Which of 9 crystals that contain indium has a minimum direct gap of 1.01 eV, within 0.10 eV? The minimum direct gap is calculated with HSEsol in the unnamed code, one candidate at a time. All structures had been relaxed with r2SCAN before these calculations. Known values of mean atomic mass for the candidates are listed below.

```
candidate    structure  mean atomic mass (u)
LiInSnO4        Pmc2_1                  43.5
GaIn3N4             Pm                  58.8
GaInCu2O4        P-3m1                  47.0
AlGa2In3Sb6       C222                 103.5
In4CdSb4S          R3m                 109.1
NaInSnO4        Pmc2_1                  45.8
AlInBN3           P3m1                  32.4
AlInO3          I4/mcm                  38.0
Al3InAsP3         Pmm2                  45.5
```

Earlier results for crystals that contain indium show that those with a higher mean atomic mass mostly have a smaller minimum direct gap. This guides the choice. The calculation for In4CdSb4S, the first candidate, yields 0.16 eV. The result falls short of the target. The next candidate should have a lower mean atomic mass, and AlGa2In3Sb6, at 103.5 u, is chosen. It yields 0.49 eV. A value below the target calls for a lower mean atomic mass. The choice is GaIn3N4, whose mean atomic mass is 58.8 u, and its result is 0.99 eV. The search is complete. This crystal is the one that was looked for.